# NaN3 (R-3m): finding the pressure that gives a wanted minimum optical phonon frequency

The question is which pressure gives NaN3 (R-3m) a minimum optical phonon frequency of 126 cm⁻¹, within 2 cm⁻¹. It was answered by calculations with PBEsol in VASP. Calculations are available only at the following settings: 0, 2.5, 5, 7.5 and 10 GPa.

At 2.5 GPa, the starting point, the result is 137 cm⁻¹. The value is above the target. With only one point the direction is not yet known, so we tried 7.5 GPa next and got 152 cm⁻¹.

A straight line through the last two runs reaches the target at about -1.2 GPa. The nearest available setting is 0 GPa, which gives 127 cm⁻¹. That is close enough to the target of 126 cm⁻¹, and the search ends.